Task: among 8 crystals of space group P4/mmm that contain molybdenum, find one with an electron–phonon coupling constant of 0.60, within 0.01. I compute one candidate at a time, using r2SCAN in the unnamed code.

From previous calculations, the candidates have the following Fermi velocities:

```
candidate  mean Fermi velocity (×10⁵ m/s)
TaW2Mo                              8.050
Rh2WMo                              7.390
Ti2NiMo                             3.153
Al2Mo                               4.428
Ti2GaMo                             3.864
TaMo3                               7.038
NbAlMo2                             3.934
NbMo3                               7.446
```

Among crystals of space group P4/mmm that contain molybdenum, a higher Fermi velocity has mostly gone with a smaller electron–phonon coupling constant in earlier results. This guides my choice.

I start with Ti2GaMo. Its electron–phonon coupling constant comes out at 0.42. Too low a result was obtained, and the next candidate, Ti2NiMo, was picked for its lower Fermi velocity of 3.153 ×10⁵ m/s. Its result is 0.60. This is the crystal I was looking for.